## Finding the pressure that gives ScN (rock salt) a chosen mean nearest-neighbour distance

The task is to find the pressure at which ScN (rock salt) has a mean nearest-neighbour distance of 2.204 Å, within 0.001 Å. The calculations use LDA in ABINIT. Runs are possible only at 0, 1.5, 3 and 6 GPa.

A first calculation at 6 GPa yields 2.195 Å.

So far the value is too low. It is known that pressure usually brings the atoms closer together. This points to 3 GPa as the next setting. The result is 2.204 Å. The result is close enough to the target. No further runs are needed.